## Screening crystals of two elements by density

10 crystals of two elements are candidates. Target density: 3.90 g/cm³, within 0.10 g/cm³. Each is calculated in turn with PBEsol+D3 in VASP 6.6.1.

Known mean atomic mass of the candidates:

| candidate | structure | mean atomic mass (u) |
|---|---|---|
| LaTe | rock salt | 133 |
| Sc2C | antifluorite | 34 |
| GaP | zinc blende | 50 |
| CsI | rock salt | 130 |
| TiSi2 | Fddd | 35 |
| VS2 | CdI2 type | 38 |
| GeI2 | CdI2 type | 109 |
| TiC | WC type | 30 |
| SiC | P6_3mc | 20 |
| PbTe | rock salt | 167 |

Earlier results for crystals of two elements show that those with a higher mean atomic mass mostly have a higher density. This guides the choice. PbTe first: 8.48 g/cm³. The result is too high, so SiC follows, its mean atomic mass lower at 20 u. Result 3.24 g/cm³. Linear estimate from the last two results: mean atomic mass about 39 u. Closest remaining is VS2, at 38 u, giving 4.14 g/cm³. By a straight line through the last two points, the target lies near 33 u in mean atomic mass. Sc2C (34 u) is nearest and gives 3.95 g/cm³. 3.95 g/cm³ for Sc2C meets the target of 3.90 g/cm³, after four runs.